# A target ionisation energy among films with (10-10) faces

Using HSE06 in the unnamed plane-wave code, we calculate the ionisation energy of 12 films with (10-10) faces one by one until a value of 3.9 eV, within 0.1 eV, turns up. These calculations start from structures that had already been relaxed with PBEsol. For each candidate, the band gap from earlier calculations is listed here.

| candidate | crystal structure | film | band gap (eV) |
|---|---|---|---|
| Al4SbAs3(10-10) | – | 14 Å, Sb at the surface | 1.2 |
| ScInN2(10-10) | R-3m | 3.8 Å | 1.2 |
| Al4As3N(10-10) | – | 14 Å, N at the surface | 1.6 |
| Al4As3P(10-10) | – | 14 Å, P at the surface | 2.2 |
| ScGaN2(10-10) | R-3m | 5.4 Å | 1.8 |
| CdO(10-10) | wurtzite | 15.7 Å | 1.2 |
| Sc2InN3(10-10) | P-3m1 | 8.4 Å | 0.8 |
| Al2Ga3InSb6(10-10) | P31m | 6.6 Å | 1.0 |
| Sr3P2(10-10) | P-3m1 | 17.6 Å | 0.5 |
| In6PN5(10-10) | P31m | 5.5 Å | 1.5 |
| SiC(10-10) | wurtzite | 8.0 Å, H-capped | 3.9 |
| ZnSnF6(10-10) | R-3 | 7.6 Å | 4.3 |

For films with (10-10) faces, earlier results show that the ionisation energy is mostly higher where the band gap is larger. We let this guide the search. The first candidate is In6PN5(10-10), with an ionisation energy of 5.5 eV. That result is too high, so a crystal with a smaller band gap comes next: Sr3P2(10-10), whose band gap is 0.5 eV. It gives 3.7 eV. The linear estimate from the last two results points to a band gap near 0.6 eV. The nearest remaining crystal is Sc2InN3(10-10) (0.8 eV), which gives 4.0 eV. The result is close enough to 3.9 eV, so we have found the crystal we were after.